**Matching a prescribed volume per atom within a set of crystals that contain aluminium**

Aim: a crystal among 8 crystals that contain aluminium with a volume per atom of 13.428 Å³, within 0.800 Å³. Method: r2SCAN in GPAW, one candidate at a time.

Known beforehand is the mean atomic mass of each candidate, as listed here:

<table>
<tr><th>candidate</th><th>mean atomic mass (u)</th></tr>
<tr><td>Al2CoCu (Heusler)</td><td>44.1</td></tr>
<tr><td>NbAlC (P4/nmm)</td><td>44.0</td></tr>
<tr><td>Al3GaSb2As2 (P3m1)</td><td>68.0</td></tr>
<tr><td>AlPO4 (I-4)</td><td>20.3</td></tr>
<tr><td>BaZrAl2O6 (R32)</td><td>37.9</td></tr>
<tr><td>AlGaBi2Sb4 (I-42m)</td><td>125.2</td></tr>
<tr><td>Li2AlPt (F-43m)</td><td>59.0</td></tr>
<tr><td>Ba3Al2Si2 (Immm)</td><td>74.6</td></tr>
</table>

For crystals that contain aluminium, earlier results show the mean atomic mass and the volume per atom mostly rising together: a higher mean atomic mass, a larger volume per atom. I choose the candidates with this in mind. I begin with Al2CoCu and obtain a volume per atom of 12.114 Å³. With the result below the target, I go to a higher mean atomic mass and calculate Li2AlPt (59.0 u). It gives 13.710 Å³. With this crystal the target is met, and I end the search after two runs.